Target: an in-plane stress of −0.50 GPa for ZnSe (zinc blende), within 0.10 GPa. The setting varied is biaxial strain in the (001) plane, and each run is carried out with AM05 in SIESTA. Only the settings -1.5, -0.75, +0.75 and +1.5 % are available for runs in this workflow.

The first run, at −1.5 %, gives −1.07 GPa. Because more stretching needs more tensile stress and the current value is too low, the workflow selects +0.75 % as the next setting. It returns 0.51 GPa. A linear estimate from the last two results puts the target at roughly −0.69 %, so the next run is at −0.75 %. It gives −0.52 GPa. With this value inside the tolerance, the workflow finishes.

A complete list of the runs, in chronological order, is given below.

| strain (%) | in-plane stress (GPa) |
|---|---|
| −1.5 | −1.07 |
| 0.75 | 0.51 |
| −0.75 | −0.52 |